## Finding the biaxial strain in the (001) plane that gives FeNi3 (C2/m) the wanted volume per atom

For FeNi3 (C2/m), we search for the biaxial strain in the (001) plane that gives a volume per atom of 11.291 Å³ within 0.008 Å³, calculating each setting with MACE-MPA-0 in MACE 0.3.16. Keep in mind that calculations are available only at -0.5, 0, +0.5 and +1 %, so the answer has to be one of these settings.

We start at 0 % and obtain 11.179 Å³.

So far the result is too low. Recall that stretching a crystal usually gives it more volume. Following that, we try +1 % next and obtain 11.289 Å³.

With 11.289 Å³ at +1 %, we are within the tolerance, so the search ends here.